The aim is to find, among 14 films with (010) faces that contain antimony, one with a surface energy of 0.605 J/m² within 0.010 J/m². Candidates are calculated one by one using MACE-MPA-0 in MACE 0.3.16. Each candidate's mean nearest-neighbour distance has already been calculated. The values are summarised in the table below.

```
candidate	crystal structure	film	mean nearest-neighbour distance (Å)
Al4InSbAs4(010)	Imm2	6.2 Å	2.4978
In3Sb2As(010)	Imm2	20.7 Å	2.7391
Al5SbAs3P(010)	Imm2	8.2 Å	2.4408
GaIn2Sb2P(010)	Imm2	20.0 Å	2.6020
Ga3Sb2As(010)	Imm2	12.9 Å	2.5502
Fe2SbAsS2(010)	Pc	17.4 Å	2.2591
NiSb2(010)	Pnnm	9.5 Å	2.5276
AlIn4SbP4(010)	Cm	8.4 Å	2.5003
GaInSb2(010)	Cm	11.6 Å	2.9177
AlIn2Sb2As(010)	Imm2	6.6 Å	2.6575
CdSb(010)	Pbca	4.1 Å	2.8662
Sb4Te5Se(010)	Cm	6.3 Å	2.8011
AlGa3Sb4(010)	Cm	8.7 Å	2.6596
Al2GaInSb4(010)	Cm	6.6 Å	2.6807
```

The choice of candidate is guided by earlier results for films with (010) faces that contain antimony: in these, the mean nearest-neighbour distance and surface energy mostly move in opposite directions, so a larger mean nearest-neighbour distance points to a lower surface energy. First, Ga3Sb2As(010) is calculated, giving 0.410 J/m². Too low. The next choice is Fe2SbAsS2(010), whose mean nearest-neighbour distance of 2.2591 Å is smaller, and it yields 0.803 J/m². A straight line through the last two results puts the target at a mean nearest-neighbour distance of about 2.4058 Å. Of the remaining candidates, Al5SbAs3P(010) comes closest (2.4408 Å), and it gives 0.612 J/m². This crystal meets the target of 0.605 J/m², which concludes the search after three runs.